# Finding the pressure that gives MgZnSn2O6 (R3) the wanted mean nearest-neighbour distance

The question is at which pressure the mean nearest-neighbour distance of MgZnSn2O6 (R3) reaches 2.0162 Å, within 0.0010 Å. We answer it with PBEsol calculations in Quantum ESPRESSO. The set of possible runs is limited to 0, 2, 4, 6 and 8 GPa.

At 0 GPa, the first calculation comes out at 2.0363 Å. The value so far is too high. We know that pressure usually brings the atoms closer together, so the next setting should lie on the side that corrects this. That points to 4 GPa, which gives 2.0221 Å.

A linear estimate from the last two points puts the target near 5.7 GPa. So we go to 6 GPa, the closest available setting, and get 2.0156 Å. This is close enough to the target of 2.0162 Å, and we can stop.

For reference, here is every run in the order it was made.

| pressure (GPa) | mean nearest-neighbour distance (Å) |
|---|---|
| 0 | 2.0363 |
| 4 | 2.0221 |
| 6 | 2.0156 |